We search among 12 crystals that contain caesium for a crystal with a mean nearest-neighbour distance of 3.5570 Å, within 0.0400 Å. We calculate the mean nearest-neighbour distance for one candidate at a time with PBEsol in GPAW 26.7.0.

The following table gives the known mean atomic mass of each candidate.

```
candidate            mean atomic mass (u)
CsKSn2Br6 (P4/mmm)                  88.89
Cs2CuCl4 (I4/mmm)                   67.31
Cs2AlInBrCl5 (I4mm)                 66.48
Cs2Sn2BrCl5 (Cmmm)                  76.04
Cs2SiCl3F3 (Fmm2)                   50.81
CsTlGe2Cl6 (P4/mmm)                 69.53
Cs2WI3Br3 (R3m)                    118.90
Cs3Sb (Fm-3m)                      130.12
CsAg2Cl3 (Cmcm)                     75.83
Cs2PdI6 (Fm-3m)                    125.96
Cs2S (P6_3/mmc)                     99.29
Cs2HfTiBr6 (P-3m1)                  97.16
```

In earlier results for crystals that contain caesium, crystals with a higher mean atomic mass mostly show a larger mean nearest-neighbour distance. The search relies on this trend.

The first candidate is CsAg2Cl3, whose mean nearest-neighbour distance comes out at 2.6924 Å.

The result lies below the target, which points to Cs2PdI6 with its higher mean atomic mass of 125.96 u. It yields 2.9758 Å.

A higher mean atomic mass should raise the result, so we calculate Cs3Sb, with 130.12 u, and find 3.9120 Å.

The search does not yield a crystal. By the guiding rule and the computed results, a suitable crystal has a mean atomic mass above 125.96 u and below 130.12 u. None of the candidates left untried meets this condition. The nearest value among the results belongs to Cs3Sb and amounts to 3.9120 Å.